**Tuning the mean nearest-neighbour distance of HfTaC2 (Cm) through the biaxial strain in the (001) plane**

The mean nearest-neighbour distance of HfTaC2 (Cm) depends on the biaxial strain in the (001) plane. We look for the biaxial strain in the (001) plane that gives 2.2048 Å, within 0.0030 Å. For this we run PBE calculations in VASP 6.6.1. The runs are limited to -3, -2, -1 and 0 %.

We start at 0 %. The result is 2.2619 Å.
Our value is too high. It is known that stretching a crystal usually moves its atoms apart. This points to -2 % as the next setting. With -2 %, the value is 2.2274 Å.
The last two runs give a linear estimate of about -3.3 %. The nearest available setting is -3 %. There we get 2.2047 Å.
This value is close enough to the target. No further runs are needed.